# GaIn3Se3S (P3m1) and its volume per atom: a scan of biaxial strain in the (0001) plane

To find the biaxial strain in the (0001) plane giving GaIn3Se3S (P3m1) a volume per atom of 28.2 Å³ (tolerance 0.1 Å³), a series of PET-OMat-S+D3(BJ) calculations was carried out in UPET 0.3.1. Results can only be obtained for -1.2, 0, +1.2 and +2.4 %.

The first run, at 0 %, gives 27.3 Å³. At this stage the result is too low. It is known that stretching a crystal usually gives it more volume, so the search moved to +1.2 %, which gave 27.7 Å³. A straight line through the last two runs reaches the target at about +2.7 %. The nearest available setting is +2.4 %, which gives 28.1 Å³. The run at +2.4 % gives 28.1 Å³, which meets the target of 28.2 Å³. This took three runs in all.

For reference, the runs are summarised here in the sequence in which they were made.

```
strain (%),volume per atom (Å³)
0,27.3
1.2,27.7
2.4,28.1
```